Finding the pressure that gives Al3InN4 (Pm-3m) a target minimum direct gap

This section searches for the pressure at which Al3InN4 (Pm-3m) has a minimum direct gap of 3.439 eV, within 0.010 eV. The runs use PBEsol+D3(BJ) in PySCF 2.15.1. All structures were first relaxed with LDA, and these relaxed structures were used here. At present, the runs are limited to 0, 3, 6 and 9 GPa.

At 0 GPa, the starting run gives 3.344 eV. Starting from an end of the range produced a value that was too low, so all remaining candidates lie on one side. Next in line is 3 GPa, with a result of 3.442 eV. That result is close enough to 3.439 eV, and the search stops after two runs.